The aim is to find the biaxial strain in the (001) plane at which CsPbI3 (P4/mbm) has a density of 5.22 g/cm³, to within 0.02 g/cm³. Calculations were carried out with PET-MAD-S 1.6 in UPET 0.3.1. The available settings are limited to -4.5, -3, -1.5 and 0 %.

A first calculation at 0 % gives a value of 4.86 g/cm³. The result up to this point is too low. Given that stretching a crystal usually lowers its density, the setting -1.5 % is taken next, and it gives 4.98 g/cm³.

The last two runs, joined by a straight line, point to approximately -4.5 %. At -4.5 %, the closest available setting, the value is 5.22 g/cm³. This result is close enough to the target, within the stated tolerance, and the search ends at this point.